### Screening crystals of space group P3m1 for a target band gap

Among 9 crystals of space group P3m1, one with a band gap of 0.4 eV, within 0.1 eV, is sought. The band gap is obtained with revPBE+SOC in GPAW, one candidate per run. The calculations use geometries relaxed earlier with PBEsol. For each candidate, the mean atomic mass is available in advance:

```
candidate   mean atomic mass (u)
InBSb2                     92.29
Ag2ICl                     94.52
YScGaN3                    40.93
Al4SbAs2P                  51.31
Li2ICl                     44.06
In4SbAs2P                  95.23
Ga4SbAs2P                  72.68
Cu2ICl                     72.36
Mg2Zn2SeS3                 44.32
```

The candidates are crystals of space group P3m1. For such crystals of space group P3m1, earlier results link a higher mean atomic mass with a smaller band gap in most cases. The choice relies on this link.

Starting with InBSb2, the result is 0.0 eV.

Since the value is below the target, a crystal with a lower mean atomic mass is chosen next. This is Ga4SbAs2P (72.68 u), which gives 0.0 eV.

The value falls short of the target, so the search moves to a lower mean atomic mass. Cu2ICl, at 72.36 u, gives 0.5 eV.

With this result the target of 0.4 eV is met, and the search stops after three runs.